The goal is the pressure that brings the density of GaBN2 (R3m) to 5.64 g/cm³, within 0.02 g/cm³. We calculate with PBEsol in VASP. A run is possible at 0, 5, 10 and 20 GPa, and at no setting in between or beyond.

The search begins at 0 GPa, which gives 5.26 g/cm³. Because the value is too low and pressure raises the density, the search chooses 5 GPa next. That run returns 5.37 g/cm³. A straight line through the last two runs reaches the target at about 17.3 GPa. The nearest available setting is 20 GPa, which gives 5.65 g/cm³. The result is close enough to the target, and no further run is needed.